**Crystals that contain lead: screening by band gap**

Target: a band gap of 0.36 eV (within 0.08 eV) among 9 crystals that contain lead. Candidates are calculated one at a time with RPBE using GPAW. Before these calculations, all structures had been relaxed with PBE.

The candidates and their mean atomic masses, known in advance:

| candidate | structure | mean atomic mass (u) |
|---|---|---|
| ZrAl2PbO6 | R32 | 44.8 |
| CuPbOF | P4/nmm | 76.4 |
| Ge2Pb5C3 | P3m1 | 121.7 |
| Ge5Pb3 | Cm | 123.1 |
| Ba2ZrPbO6 | P4/mmm | 66.9 |
| Cs2Pb2Br3Cl3 | P-4m2 | 102.6 |
| SnPbTe2 | P4/mmm | 145.3 |
| PbTiO3 | P4mm | 60.6 |
| CoPbSO | Cmcm | 78.5 |

The candidates are crystals that contain lead. Earlier results for crystals that contain lead indicate that a higher mean atomic mass mostly comes with a smaller band gap, and this guides which candidate is tried. A first calculation for Ge2Pb5C3 yields 0.00 eV. This is too low, so a crystal with a lower mean atomic mass is next: CoPbSO, with 78.5 u. It gives 0.00 eV. Too low: the search moves to a lower mean atomic mass, choosing Ba2ZrPbO6 (66.9 u). The result is 0.30 eV. This crystal is the one that was looked for. No further candidates are checked.